Among 10 crystals that contain bismuth, one with a refractive index at 193 nm of 2.4, within 0.1, is sought. Calculations use PBEsol in VASP, for one candidate at a time.

The following table lists the band gap of the candidates. All values come from earlier calculations.

```
candidate            band gap (eV)
Bi2Te3 (I4_1md)               0.00
Li2TaBiO6 (R3)                1.61
CaMg2BiN (P4/mmm)             0.00
Ba2TaBiO6 (C2/m)              2.38
BaSrBi2O6 (Cm)                0.15
BaTa2Bi2O9 (I4/mmm)           2.10
SrBi2O6 (P-31m)               1.26
Bi2TeO6 (Cmce)                1.33
ScAg2BiS4 (P2/m)              0.56
AgAuBi8 (C222)                0.00
```

Earlier results for crystals that contain bismuth show that those with a larger band gap mostly have a higher refractive index at 193 nm. This guides the choice of candidate. Bi2TeO6 is calculated first. It gives 2.6. This lies above the target. We therefore try SrBi2O6, whose band gap is smaller, at 1.26 eV. Its result is 2.3. This is the crystal that was sought.